Which biaxial strain in the (010) plane gives Si2GeSn3N8 (Pm) a volume per atom of 13.95 Å³ within 0.04 Å³? Calculations with PBE+D3(BJ) in SIESTA answer this. The accessible settings are limited to -1.6, -0.8, 0, +0.8 and +1.6 %.

At +0.8 %, the first calculation yields 14.13 Å³. The current value is too high. It is known that stretching a crystal usually gives it more volume. Accordingly, −0.8 % comes next and yields 13.77 Å³.

The last two runs, joined by a straight line, point to about 0.00 %. At 0 %, the nearest setting available, the result is 13.94 Å³. The tolerance is met, and the search concludes.